Finding the pressure that gives NaZn2 (P6/mmm) a chosen lattice parameter a

Aim: find the pressure at which NaZn2 (P6/mmm) has a lattice parameter a of 4.37 Å, within 0.01 Å. Method: PBEsol, run in GPAW. The choice is restricted to 0, 4, 8 and 16 GPa.

Starting at 0 GPa, the value comes out at 4.60 Å. So far the result is too high. It is known that pressure usually shortens the lattice parameters. The search therefore moves to 8 GPa, which gives 4.46 Å.

A straight line through the two latest points meets the target at roughly 13.1 GPa. Next is 16 GPa, the nearest available, giving 4.37 Å. That meets the target of 4.37 Å within the tolerance, so no further runs are needed.